This entry determines, by calculations with PBE in VASP 6.6.1, the strain along [1-100] under uniaxial stress that brings the transverse strain of ZnS (wurtzite) to 0.45 % within 0.08 %. The available runs are limited to the settings -3, -1.5, +1.5 and +3 %.

A first run at -3 % gives 0.86 %.

Given that a crystal that is stretched in one direction usually shrinks across it, a value that is too high points towards -1.5 %. The run at that setting gives 0.42 %. This falls within the tolerance of the target, so the search ends.